## Setting the change in volume per atom of GaSb (zinc blende) by pressure

This search uses PET-MAD-S 1.6 in UPET to find out at which pressure the change in volume per atom of GaSb (zinc blende) comes to -6.6 %, within 0.4 %. Runs can be done only at 2, 4, 6 and 8 GPa, and at no other settings.

At 6 GPa, the first result is -9.2 %. The value is too low so far. One run is not enough to tell which direction helps, so we try 2 GPa next, which gives -3.7 %. The last two runs, joined by a straight line, suggest about 4.1 GPa. At 4 GPa, the nearest setting on offer, the result is -6.7 %. That falls within tolerance, which finishes the search in three runs.